This search looks for the pressure at which the density of BaSrTi2O6 (Pmm2) comes to 5.747 g/cm³, to within 0.010 g/cm³. PBEsol calculations, run in Quantum ESPRESSO 7.5. Runs are possible only at 0, 3, 6 and 9 GPa.

Run 1: 0 GPa, result 5.641 g/cm³. Current result: too low. Because pressure raises the density, 6 GPa is the setting to try next. The run gives 5.848 g/cm³. The last two runs put the target at about 3.1 GPa on a straight line. The closest setting, 3 GPa, gives 5.752 g/cm³. Close enough to the target of 5.747 g/cm³. Search finished.